Using r2SCAN in VASP, we calculate the electron affinity of 14 films with (11-20) faces one at a time until one comes to 4.30 eV, within 0.08 eV. All structures used here had first been relaxed with PBEsol.

For each candidate, the band gap is available from previous calculations and is listed below.

```
candidate	crystal structure	film	band gap (eV)
SnC(11-20)	wurtzite	10.7 Å, H-capped	2.22
CaZn2SbAs(11-20)	P3m1	4.3 Å	1.79
GaInSbAs(11-20)	P3m1	4.3 Å	1.64
MgGeN2(11-20)	P3m1	9.6 Å	1.14
Si4GeC(11-20)	P3m1	3.6 Å	0.66
Pb2SeS(11-20)	P3m1	10.1 Å	1.75
Si3Sn(11-20)	R3m	8.1 Å, H-capped	1.38
Sn2SeS(11-20)	R-3m	4.1 Å	1.50
La2ScAlO6(11-20)	R-3	8.3 Å	4.07
Ge7C(11-20)	P3m1	7.6 Å	0.28
AlGaPN(11-20)	P3m1	3.5 Å	2.79
HgGeS(11-20)	–	9 Å, Ge at the surface	0.72
Mg2SeS(11-20)	R-3m	9.4 Å	1.66
Ga2In2SbAs3(11-20)	R3m	6.4 Å	0.48
```

Among films with (11-20) faces, a larger band gap has mostly gone together with a smaller electron affinity in earlier results. This helps us decide which candidate to try. Pb2SeS(11-20) goes first, with an electron affinity of 2.76 eV. The result is below the target, so we pick a crystal with a smaller band gap. Ge7C(11-20), at 0.28 eV, gives 4.43 eV. From the last two results, a straight line reaches the target at a band gap of about 0.39 eV. We take Ga2In2SbAs3(11-20) (0.48 eV), the nearest remaining candidate, and get 4.59 eV. The result for Ga2In2SbAs3(11-20) moved away from the target, against the rule of thumb, so the band gap is not all that counts. We carry on with the search. To bring the result down, we choose HgGeS(11-20), whose band gap is larger at 0.72 eV. The calculation gives 4.30 eV. HgGeS(11-20) meets the target with 4.30 eV, after four runs.